# Biaxial strain in the (0001) plane required for a target volume per atom of AlBN2 (P3m1)

Calculations with r2SCAN in GPAW determine the biaxial strain in the (0001) plane at which the volume per atom of AlBN2 (P3m1) comes to 7.94 Å³, within 0.04 Å³. The choice of setting is restricted to -4.5, -3, -1.5 and 0 %.

Starting at 0 % gives 8.24 Å³.
The value so far is too high. Since stretching a crystal usually gives it more volume, the next setting is -3 %, which gives 7.83 Å³.
By a straight line through the last two results, the target lies at about -2.2 %. Run at the nearest setting, -1.5 %: 8.03 Å³.
Between the neighbouring settings -3 % and -1.5 %, the results pass the target 7.94 Å³ without either coming within the tolerance. Setting -1.5 % comes closest, with 8.03 Å³. By linear interpolation the target would be reached at about -2.2 %.

All runs described above, in order of execution:

```
strain (%)  volume per atom (Å³)
0                           8.24
-3                          7.83
-1.5                        8.03
```